The task was to determine the biaxial strain in the (001) plane that brings the volume per atom of PtGe (Pnma) to 16.323 Å³ within 0.010 Å³. I used PBEsol in VASP for this. The calculations can only be carried out at -0.5, 0, +0.5 and +1 %, so the answer is limited to these settings.

A first run at 0 % gave a value of 16.173 Å³. With the result too low, I relied on the fact that stretching a crystal usually gives it more volume. That points towards +0.5 %, which gave 16.245 Å³. The last two runs, joined by a straight line, suggest about +1.04 %. At +1 %, the nearest setting available, the result was 16.318 Å³. As this is within the tolerance, no further runs were needed. The search took three runs in total.